Determination of the thickness of a hydrogen-capped film with (10-10) faces at which SiGe (wurtzite) reaches a specified electron affinity

The aim is to determine the thickness of a hydrogen-capped film with (10-10) faces for which SiGe (wurtzite) attains an electron affinity of 3.64 eV, within a tolerance of 0.01 eV. The calculations are carried out in GPAW 26.7.0 with PBEsol. Calculations are available only at the following settings: 6.8, 10.2, 13.6 and 16.9 Å.

A first calculation at 13.6 Å returns 3.69 eV. Being too high, this value calls for a second run, since the direction cannot be inferred from one point. At 6.8 Å the result is 3.56 eV. Between 6.8 Å and 13.6 Å the value passes through the target, so a run at 10.2 Å is made in that interval. It returns 3.64 eV. This value meets the target of 3.64 eV within the tolerance, which concludes the search.

The runs described above are listed below in the order in which they were carried out.

| thickness (Å) | electron affinity (eV) |
|---|---|
| 13.6 | 3.69 |
| 6.8 | 3.56 |
| 10.2 | 3.64 |